The question here is at which biaxial strain in the (11-20) plane the band gap of LiF (wurtzite) reaches 11.981 eV, to within 0.004 eV. We answer it with G0W0@PBE calculations in VASP 6.6.1. Keep in mind that a different method, PBEsol, was used to relax the crystal structures before these calculations were done. Runs were not possible at arbitrary settings. We could use -2, -1, 0, +1 and +2 % and no others.

We begin at 0 % and obtain 12.008 eV. The value is too high so far. Since one result says nothing about the direction, we try a second setting, -2 %, and obtain 12.034 eV.

From a linear estimate based on the last two runs, about +2.1 % should reach the target. The closest setting available is +2 %, giving 11.945 eV. Since the target falls between what we got at 0 % and at +2 %, the next run is at +1 %, in between. The result is 11.981 eV. The value is within the tolerance, which completes the search after four runs.

All runs mentioned so far appear below, listed in the order they were made.

| strain (%) | band gap (eV) |
|---|---|
| 0 | 12.008 |
| -2 | 12.034 |
| 2 | 11.945 |
| 1 | 11.981 |